For In4SbAsP2 (Pmm2), which share of In replaced by Al gives a density of 4.25 g/cm³, to within 0.09 g/cm³? Calculations with PET-OMat-S, run in UPET, will tell us. Calculations are possible at 0, 25, 50, 75 and 100 %, but not at any setting in between.

The first calculation is made at 0 % and gives 5.03 g/cm³. At the extreme setting the value is too high. With no setting further out to try, the search has to continue on the opposite side, and 50 % is the next candidate. Its result is 4.27 g/cm³. The target of 4.25 g/cm³ is met within the tolerance, and the search ends here.